Among 13 crystals that contain aluminium, the workflow seeks one with a volume per atom within 0.6 Å³ of 36.0 Å³, calculating the volume per atom with r2SCAN in VASP 6.6.1 for one candidate at a time.

The mean atomic mass is available for all candidates beforehand:

| candidate | structure | mean atomic mass (u) |
|---|---|---|
| MgAl2 | I4/mmm | 26 |
| AlCuTe2 | P-4m2 | 86 |
| Al4SbP3 | R3m | 40 |
| ScAlIn2N4 | I-4 | 45 |
| LuAlGa2O6 | Cm | 44 |
| Al3Ga3PN5 | P3m1 | 33 |
| AlGa3As3P | Amm2 | 61 |
| AlB3P2N2 | Imm2 | 19 |
| TiTaNbAl9 | Fmm2 | 47 |
| Li2AlGaTe2Se2 | P1 | 65 |
| YAlN2 | P3m1 | 36 |
| AlN | P4_2/mnm | 20 |
| Ba3Al2Sn2 | Immm | 100 |

For crystals that contain aluminium, the volume per atom is mostly larger where the mean atomic mass is higher, according to earlier results. The next candidate is chosen on this basis. Al4SbP3 comes first and gives 22.5 Å³. Next, with a higher mean atomic mass: AlCuTe2 (86 u), giving 27.4 Å³. Too low. A candidate with a higher mean atomic mass is next, Ba3Al2Sn2 (100 u), which gives 36.0 Å³. This crystal is the one sought, and the search ends.